Which of the films that contain sulfur has the desired ionisation energy?

We search among 9 films that contain sulfur for one whose ionisation energy equals 6.42 eV to within 0.07 eV. Each candidate is calculated in turn, using LDA in VASP 6.6.1.

From earlier calculations, we know the band gap of each candidate. The values are collected in the table below.

```
candidate,crystal structure,film,band gap (eV)
Na2SO4(010),Fddd,11.9 Å,4.57
SrCa2S3(001),–,"9 Å, Ca at the surface",2.28
SnS2(110),I-42d,9.5 Å,1.29
PdS2(010),Pbca,5.6 Å,0.61
MgSnTeS(11-20),R3m,10.1 Å,0.54
Ge5Te4S(010),Cm,8.1 Å,0.54
KMo3S3(0001),P6_3/m,8.8 Å,0.17
Pb5SeS4(110),I4/mmm,11.8 Å,0.86
Mg2SeS(11-20),R3m,10.1 Å,2.83
```

Earlier results for films that contain sulfur show that those with a larger band gap mostly have a higher ionisation energy as well. This trend guides the choice of which candidate to try next.

Taking KMo3S3(0001) first, we obtain 4.67 eV. The result falls short of the target. We therefore choose Mg2SeS(11-20), with its larger band gap of 2.83 eV, and the calculation gives 6.37 eV. This crystal is therefore the one the search was looking for.